The question is which of these 8 crystals of the Cu3Au type that contain palladium has a maximum zone-centre phonon frequency without LO shift of 206 cm⁻¹, within 3 cm⁻¹. The maximum zone-centre phonon frequency without LO shift is calculated with r2SCAN in VASP 6.6.1, one candidate at a time.

Earlier calculations already provide the volume per atom of all candidates:

```
candidate,volume per atom (Å³)
AuPd3,15.60
LaPd3,18.56
YPd3,17.22
MgPd3,15.21
ScPd3,15.77
TaPd3,15.35
Cu3Pd,12.44
Ni3Pd,11.77
```

Among crystals of the Cu3Au type that contain palladium, a larger volume per atom has mostly gone with a lower maximum zone-centre phonon frequency without LO shift in earlier results, so the next candidate is chosen accordingly.

1. The search begins with Cu3Pd, which gives 244 cm⁻¹.
2. Too high. The next candidate is MgPd3, whose volume per atom is larger at 15.21 Å³, and it gives 253 cm⁻¹.
3. The value for MgPd3 went away from the target despite its volume per atom, so that property alone does not settle it. The search goes on from here. To bring the value down, the next candidate has a larger volume per atom: YPd3 (17.22 Å³). The result is 185 cm⁻¹.
4. To bring the value up, the next candidate has a smaller volume per atom: ScPd3 (15.77 Å³). The result is 208 cm⁻¹.

That is within the tolerance, so this crystal is the one being looked for.